Looking among 16 crystals that contain zirconium for a bulk modulus of 165.11 GPa within 7.00 GPa. Bulk modulus is calculated for one candidate at a time, with MACE-MPA-0 in MACE.

Earlier calculations give the volume per atom of each candidate:

```
candidate    structure  volume per atom (Å³)
ZrTaPb2O6        Fm-3m                  14.3
ZrHfTi2N4         Pmm2                  10.7
ZrFe6Si3Ge3       P3m1                  13.1
La2MgZrO6       P2_1/c                  13.6
Zr3GeO8           Cmmm                  12.4
ZrSi2O6           C2/c                  13.3
ZrTeO            P2_13                  17.8
ZrNiSi2         Pmc2_1                  15.0
Sc7ZrN8          Fm-3m                  11.6
ZrV3O8            C2/m                  11.1
ZrHfTi4N6         C2/m                  10.5
NaLaZr2O6       P4/mmm                  14.4
Zr2CO             R-3m                  12.7
ZrHfPtP         P2_1/m                  17.9
Zr2HfTiNbN5       Imm2                  11.4
ZrMnF6           Fm-3m                  18.3
```

In earlier results for crystals that contain zirconium, the bulk modulus is mostly lower when the volume per atom is larger. This is used to pick candidates. The first candidate, ZrHfTi2N4, gives 252.03 GPa. This is too high, so a crystal with a larger volume per atom is taken next: NaLaZr2O6, whose volume per atom is 14.4 Å³. It gives 166.38 GPa. This crystal meets the target of 165.11 GPa within tolerance. Search ends.